Finding the pressure at which AlGaAu2S4 (I-4) reaches a target minimum direct gap

At which pressure does the minimum direct gap of AlGaAu2S4 (I-4) reach 0.58 eV, within 0.01 eV? Calculations with PBE in GPAW are used to find it. Only the settings 0, 1.5, 3, 4.5 and 6 GPa are available for runs.

The search begins at 3 GPa, which gives 0.46 eV. This is below the target. One run does not show which way to go, so a second run is made at 1.5 GPa. It gives 0.39 eV. The last two results, joined by a straight line, reach the target at about 5.6 GPa. At 6 GPa, the nearest available setting, the result is 0.58 eV. That meets the target of 0.58 eV. Search complete.